We look for the biaxial strain in the (001) plane at which ZnCd4Te5 (Imm2) has a mean nearest-neighbour distance of 2.7608 Å. A result within 0.0010 Å of this counts as a match. All runs use PBE in the unnamed code. Before we look for an answer, keep in mind that calculations can only be run at a fixed set of settings, namely -4.5, -3, -1.5 and 0 %.

The search starts at 0 %, where the result is 2.7901 Å. The value so far is too high. We know that stretching a crystal usually moves its atoms apart, so the next setting should lie on the side this points to. We try -1.5 %, which gives 2.7801 Å. The last two runs define a straight line, and that line reaches the target near -4.4 %. The closest setting on offer is -4.5 %. It gives 2.7603 Å. That result lies within the tolerance, and we can stop here. The search took three runs.

It helps to see all the runs side by side, so they are summarized below in the order in which they were done.

```
strain (%)  mean nearest-neighbour distance (Å)
0                                        2.7901
-1.5                                     2.7801
-4.5                                     2.7603
```